## Locating the biaxial strain in the (0001) plane at which Si3Ge2C (P3m1) attains a given volume per atom

At which biaxial strain in the (0001) plane does the volume per atom of Si3Ge2C (P3m1) come to 17.76 Å³, within 0.04 Å³? This was determined from MACE-MPA-0 calculations performed in MACE 0.3.16. Runs are available at 0, +1, +2 and +3 % and at no other settings.

We began at +3 %, which yielded 18.54 Å³. The next setting, +1 %, was selected on physical grounds: the value so far was too high, and stretching a crystal usually gives it more volume. This run gave 18.03 Å³. From a linear estimate through the last two runs, the target should be reached at roughly -0.1 %. At 0 %, the closest accessible setting, the value was 17.78 Å³. With this value inside the tolerance, the search was concluded.